This search goes through 17 crystals that contain strontium until one reaches a mean nearest-neighbour distance of 3.098 Å within 0.050 Å. Calculations use rev-vdW-DF2 in CP2K, one candidate at a time.

The table below lists the known mean atomic mass for every candidate.

| candidate | structure | mean atomic mass (u) |
|---|---|---|
| SrS | rock salt | 60 |
| SrMgSe2 | P4/mmm | 67 |
| Sr2TaGaO6 | Fm-3m | 52 |
| SrTiO3 | cubic perovskite | 37 |
| Sr3MgSe4 | Pm-3m | 75 |
| CsSrBrCl2 | P4mm | 74 |
| Sr2ZnP2 | I4/mmm | 61 |
| SrHfO3 | cubic perovskite | 63 |
| CsSr4 | R-3m | 97 |
| SrSnS3 | R3m | 61 |
| Sr2BrN | R-3m | 67 |
| SrPtGe3 | I4mm | 100 |
| SrZn5 | P6/mmm | 69 |
| Sr2PdO3 | Immm | 55 |
| SrCN2 | R-3m | 32 |
| NaSrInHg | P4/nmm | 107 |
| SrHBr | P4/nmm | 56 |

For crystals that contain strontium, earlier results link a higher mean atomic mass to a larger mean nearest-neighbour distance in most cases. This trend guides which candidate is tried next.

We start with Sr2PdO3. Its mean nearest-neighbour distance comes out as 2.182 Å.

Since the value is too low, we choose Sr3MgSe4, whose mean atomic mass is higher at 75 u. The result is 3.077 Å.

This crystal meets the target of 3.098 Å within tolerance, so the search stops.